## Finding the share of Si replaced by Ge at which HfNiSi (half-Heusler) reaches a target density

The question addressed is which share of Si replaced by Ge gives HfNiSi (half-Heusler) a density of 9.752 g/cm³ to within 0.050 g/cm³. The answer comes from a series of MACE-MPA-0 calculations in MACE 0.3.16. Calculations are limited to a fixed set of settings, namely 0, 25, 50, 75 and 100 %.

A first calculation at 100 % yields 10.244 g/cm³. With the starting setting at the edge of what is available and its result above the target, the search can only proceed in one direction. It moves to 50 %, where the calculation returns 9.728 g/cm³. Since the result falls inside the tolerance, the search is complete after two runs. If the results are interpolated, exactly 9.752 g/cm³ corresponds to a setting of about 52.3 %.